The aim is to find the biaxial strain in the (10-10) plane that brings the maximum zone-centre phonon frequency without LO shift of GaInP2 (R3m) to 363 cm⁻¹ with a tolerance of 1 cm⁻¹. Calculations are carried out at the PET-OMat-S+D3(BJ) level in UPET. No settings other than -3.6, -2.4, -1.2 and 0 % were included in the calculations.

At 0 %, the first run returns 354 cm⁻¹. With the extreme setting yielding an insufficient value in the first run, the remaining candidates all lie on a single side. The subsequent calculation at -1.2 % returns 363 cm⁻¹. The target is reproduced within the tolerance, and the search terminates at this point.